# Searching sheets that contain indium for a chosen band gap

Using LDA in SIESTA, we search 14 sheets that contain indium for one with a band gap of 2.13 eV, allowing a deviation of 0.08 eV. Candidates are calculated one at a time.

For each candidate we already have the mean nearest-neighbour distance from previous calculations:

```
candidate,form,mean nearest-neighbour distance (Å)
Ga3In3Se4S2,single layer,2.459
InBiTe2S,single layer,2.863
GaIn3Se3S,single layer,2.510
In2BrClO2,2 layers,2.289
ScInSe3,single layer,2.642
Ga5InSe4S2,single layer,2.409
InSe,single layer,2.636
InBiTeSe2,single layer,2.835
GaInTe2,single layer,2.663
TaInPI,single layer,2.585
InF,single layer,2.313
InSb3Te3Se3,single layer,2.837
TaInPCl,single layer,2.489
InTe,"parallel, Te over Te",2.783
```

In earlier results for sheets that contain indium, the mean nearest-neighbour distance and the band gap mostly move in opposite directions, so a larger mean nearest-neighbour distance points to a smaller band gap. This guides the choice.

The first candidate is InSb3Te3Se3, with a band gap of 0.51 eV. The value falls short of the target, so we go to a smaller mean nearest-neighbour distance. For Ga5InSe4S2 (mean nearest-neighbour distance 2.409 Å), the result is 2.07 eV. That is close enough to 2.13 eV, and the search among the crystals is complete.